Ca4CI4 (I4/mmm): finding the right pressure for a target density

At which pressure does the density of Ca4CI4 (I4/mmm) come to 4.9 g/cm³, give or take 0.1 g/cm³? We answer this with PBEsol runs in ABINIT. The available settings are limited to 0, 1.5, 3 and 4.5 GPa, and the answer must be sought among these.

The first run, at 0 GPa, gives 4.4 g/cm³.

With the value too low and knowing that pressure raises the density, we step over to 1.5 GPa. That run gives 4.6 g/cm³.

Good direction, too small a step. Going further to 4.5 GPa gives 4.9 g/cm³.

That matches 4.9 g/cm³ within the tolerance. Search finished.